Our goal is a crystal with a band gap of 1.12 eV, within 0.08 eV, among 9 crystals of three elements. With PBE+U in Quantum ESPRESSO 7.5, we calculate one candidate at a time until we find one. Before these calculations, all structures were relaxed with a different method, PBE. To guide the choice, the table below lists the mean atomic mass of each candidate, which is already known.

```
candidate                  mean atomic mass (u)
PbTiO3 (cubic perovskite)                  60.6
SnSiO4 (Cmmm)                              35.1
BaCuF4 (Cmc2_1)                            46.1
Zn2TeSe (R3m)                              84.3
Cu2PbO2 (C2/c)                             73.3
HfTi3O8 (P2)                               37.5
ZnSiO3 (R32)                               28.3
TiSiO4 (Cmmm)                              23.3
ZrTiO4 (I4_1md)                            33.8
```

Since earlier results for crystals of three elements show that those with a higher mean atomic mass mostly have a smaller band gap, we let the mean atomic mass guide our choice.

The calculation for ZnSiO3, our first candidate, yields 3.26 eV. Because the value is above the target, we look for a higher mean atomic mass and take Cu2PbO2 (73.3 u). Its result is 1.08 eV. With this result the search is over, because this crystal is the one being sought.